Among 14 films with (100) faces, we look for a work function of 4.484 eV, within 0.070 eV. Calculations with PBEsol in GPAW 26.7.0 test the candidates one after another. The mean nearest-neighbour distance of every candidate is known from earlier calculations. Here they are.

```
candidate        crystal structure                     film  mean nearest-neighbour distance (Å)
Al5Ag(100)                    C2/m                    7.0 Å                               2.8322
MnP(100)                         –    8 Å, P at the surface                               2.2615
LaAl3Au(100)                  I4mm                    6.5 Å                               2.6951
Mn2Au5(100)                   C2/m                    4.5 Å                               2.7272
SnP(100)                         –  12 Å, Sn at the surface                               2.5922
Y2Pd2Pb(100)                P4/mbm                   11.6 Å                               2.8300
SrGa2CdPd(100)              P4/nmm                    4.4 Å                               2.6670
Sc3Pb(100)                  I4/mmm                    6.5 Å                               3.0776
Ru2SiGe(100)                Pmn2_1                    8.9 Å                               2.3972
Sn(100)                   I4_1/amd                   17.5 Å                               2.9874
SrPd2As2(100)               I4/mmm                    6.5 Å                               2.6093
KMg3Hg2Bi3(100)                  –   7 Å, Hg at the surface                               3.0548
CrO2(100)                 P4_2/mnm                    6.6 Å                               1.8223
NbWSi4(100)                   Cmmm                    4.6 Å                               2.5135
```

Earlier results for films with (100) faces show a trend. Those with a larger mean nearest-neighbour distance mostly have a smaller work function. This guides the choice.

1. The search begins with MnP(100). It gives 4.909 eV.
2. Above target, so the search turns to a larger mean nearest-neighbour distance. NbWSi4(100) has 2.5135 Å and gives 4.361 eV.
3. Linear estimate: mean nearest-neighbour distance near 2.4569 Å. Of the remaining crystals, Ru2SiGe(100) is closest (2.3972 Å). The calculation gives 4.594 eV.

Summary of the search: three runs in total, and no crystal found. Judging by the results and the guiding rule, the wanted mean nearest-neighbour distance lies between 2.3972 Å and 2.5135 Å. No untried candidate has a value in this interval. Nearest was Ru2SiGe(100), with 4.594 eV.